In this part I wanted to find out which of 11 crystals of space group Cmmm has a band gap of 3.36 eV, within 0.05 eV. I calculated the band gap for one candidate at a time with G0W0@LDA in ABINIT. All structures were taken from an earlier relaxation with PBEsol.

Before calculating anything, I listed the known mean atomic mass of every candidate.

```
candidate  mean atomic mass (u)
HfGeO4                    52.52
HfSnO4                    60.20
ZrGeO4                    37.98
ZrSnO4                    45.66
TiGeO4                    30.75
SnSiO4                    35.13
NbGaO4                    37.77
YTaO4                     55.64
ScTaO4                    48.32
ZrSiO4                    30.55
HfSiO4                    45.10
```

For crystals of space group Cmmm, earlier results suggest that the band gap is mostly larger when the mean atomic mass is higher. I used this rule to pick candidates. The first candidate I calculated was HfSnO4, and its band gap came out as 4.25 eV. This was too high, so I chose a crystal with a lower mean atomic mass next: HfSiO4, whose mean atomic mass is 45.10 u. It gave 4.03 eV. To bring the result down, I went to SnSiO4, which has a lower mean atomic mass (35.13 u). Its result was 4.27 eV. Against my expectation, SnSiO4 moved the result away from the target. So other things besides the mean atomic mass must play a role, and I carried on. Because the result was too high, I looked for a lower mean atomic mass and chose ZrSiO4 at 30.55 u. I got 3.39 eV. That meets the target of 3.36 eV within the tolerance, so this is the crystal I wanted, found after four runs.